## Biaxial strain in the (0001) plane required for a target mean nearest-neighbour distance in Cd2TeS (P3m1)

Target: a mean nearest-neighbour distance of 2.616 Å for Cd2TeS (P3m1), within 0.001 Å. Variable: biaxial strain in the (0001) plane. Method: PBEsol in VASP 6.6.1. The available settings are limited to 0, +1, +2 and +3 %.

Run 1 at 0 % yields 2.600 Å. The value is too low. Since stretching a crystal usually moves its atoms apart, the next setting is +2 %, which gives 2.616 Å. This meets the target of 2.616 Å within tolerance, so no further runs are needed.